Among 8 crystals that contain iridium, we look for one with a density of states near the Fermi level of 0.75 states/eV per atom, within 0.04 states/eV per atom, calculating the density of states near the Fermi level with PBE in CP2K for one candidate at a time. All structures were taken from an earlier relaxation with PBEsol. We start from the mean atomic mass, known in advance for all candidates:

```json
[
  {"candidate": "ZrHf2IrSi4", "structure": "Pm", "mean atomic mass (u)": 94.10},
  {"candidate": "TiIr4Mo", "structure": "F-43m", "mean atomic mass (u)": 152.12},
  {"candidate": "SrCaHfIrO6", "structure": "I-4", "mean atomic mass (u)": 59.44},
  {"candidate": "Mn3Ir", "structure": "P6_3/mmc", "mean atomic mass (u)": 89.26},
  {"candidate": "TiAlRhIr", "structure": "P4mm", "mean atomic mass (u)": 92.49},
  {"candidate": "TiAl2Ir", "structure": "I-4m2", "mean atomic mass (u)": 73.51},
  {"candidate": "IrRuSi4", "structure": "R-3m", "mean atomic mass (u)": 67.61},
  {"candidate": "PtIr3", "structure": "Imm2", "mean atomic mass (u)": 192.94}
]
```

We are guided by earlier results for crystals that contain iridium, in which a higher mean atomic mass mostly came with a higher density of states near the Fermi level.

Calculating TiIr4Mo first, we find a density of states near the Fermi level of 1.30 states/eV per atom.

The value lies above the target, so we move to TiAlRhIr, whose lower mean atomic mass of 92.49 u should help. It gives 0.78 states/eV per atom.

This is within the tolerance of the target value, so this crystal is the one we were looking for, found after two runs.